Using the unnamed code and HSE12s, we search for the share of S replaced by Te at which GaCuS2 (I-42d) reaches a lattice parameter a of 6.087 Å within 0.030 Å. Calculations are available only at the following settings: 0, 25, 50, 75 and 100 %.

To start, we try 0 %, which gives 5.381 Å. Our first choice was an extreme setting, and it produced a value that is too low. Only one side of the range is left to search. Running 25 % gives 5.564 Å. Fitting a straight line to the last two results puts the target at roughly 96 %. Running at 100 %, the nearest setting, gives 6.079 Å. With this result inside the tolerance, the search ends after three runs.